Search for the biaxial strain in the (001) plane that gives CsRbSiI5Br (Imm2) a target band gap

The question is at which biaxial strain in the (001) plane the band gap of CsRbSiI5Br (Imm2) reaches 1.26 eV, within 0.01 eV. Calculations with GLLB-SC in GPAW answer it. The crystal structures had been relaxed with r2SCAN before these calculations. Runs are possible only at the following settings: 0, +0.8, +1.6 and +2.4 %.

The first run is made at 0 %. It gives 1.16 eV. Step one took the extreme setting. The value came out too low. This leaves settings on a single side. +0.8 % is chosen next. The result is 1.26 eV. This value is within the tolerance around the target of 1.26 eV. The search is complete after two runs.